Finding the biaxial strain in the (0001) plane at which InN (wurtzite) has a desired elastic constant C11

Calculations with PBEsol in Quantum ESPRESSO were used to locate the biaxial strain in the (0001) plane at which the elastic constant C11 of InN (wurtzite) came to 206.7 GPa, within 1.0 GPa. Only the settings 0, +1.2, +2.4 and +3.6 % were available for the calculations.

The starting point was 0 %, with a result of 215.8 GPa. An extreme setting was used first, and its result was too high. This left settings on one side only. Of these, +1.2 % was calculated next, with a result of 207.2 GPa. The result was accordingly accepted as matching the target of 206.7 GPa, and the search was stopped.